**VC (rock salt): choice of pressure for a target maximum zone-centre phonon frequency without LO shift**

The target is a maximum zone-centre phonon frequency without LO shift of 582.95 cm⁻¹ for VC (rock salt), with a tolerance of 3.00 cm⁻¹. The setting varied is pressure. Each run is a PBEsol calculation in Quantum ESPRESSO. Runs are available only at 0, 5, 10, 15 and 20 GPa.

The search starts at 20 GPa. The result there is 634.06 cm⁻¹. The search began at the end of the range. That first value was too high. So the remaining settings all lie on one side. Next comes 15 GPa, which gives 620.06 cm⁻¹. The last two points, joined by a straight line, meet the target at about 1.7 GPa. The closest setting on offer is 0 GPa. There the value is 573.11 cm⁻¹. By a straight line through the last two results, the target lies at about 3.1 GPa. 5 GPa is the nearest setting that can be used. It gives 589.60 cm⁻¹. Between 0 GPa and 5 GPa there is no further setting. The target of 582.95 cm⁻¹ lies between their two results. Each misses it by more than the tolerance. The closer is 5 GPa, giving 589.60 cm⁻¹. A linear estimate places the target near 3.0 GPa.

The complete set of runs is tabulated here in sequence.

```
pressure (GPa)  max. phonon at Γ, no LO shift (cm⁻¹)
20                                            634.06
15                                            620.06
0                                             573.11
5                                             589.60
```